The search covers 10 crystals that contain scandium and looks for a density of states near the Fermi level of 0.955 states/eV per atom, allowing 0.030 states/eV per atom. Candidates are calculated singly with r2SCAN, using VASP. Earlier calculations already provide the mean nearest-neighbour distance for every candidate, and these values are collected in the following table.

```
candidate      structure  mean nearest-neighbour distance (Å)
Sc2TiInO6             R3                                2.055
ScH2            fluorite                                2.066
LiScAuSn           F-43m                                2.886
ScAl3         Cu3Au type                                2.889
Sc2AlSi2          P4/mbm                                2.547
ScAl               Fd-3m                                2.926
ScAl2GaSb4        P4/mmm                                2.870
MgSc           CsCl type                                3.116
ScInSn      half-Heusler                                2.980
ScB2              P6/mmm                                2.056
```

Among crystals that contain scandium, earlier results show that those with a larger mean nearest-neighbour distance mostly have a higher density of states near the Fermi level. This guides the choice of the next candidate. Beginning with LiScAuSn, the workflow obtains a density of states near the Fermi level of 0.506 states/eV per atom. This is too low, so the next candidate should have a larger mean nearest-neighbour distance. The choice is MgSc, whose mean nearest-neighbour distance is 3.116 Å, and it gives 1.061 states/eV per atom. From the last two points, a linear estimate suggests a mean nearest-neighbour distance of roughly 3.072 Å. The candidate nearest to this is ScInSn, with 2.980 Å, and its result is 0.967 states/eV per atom. This crystal is therefore the one the search was looking for, and the search ends after three runs.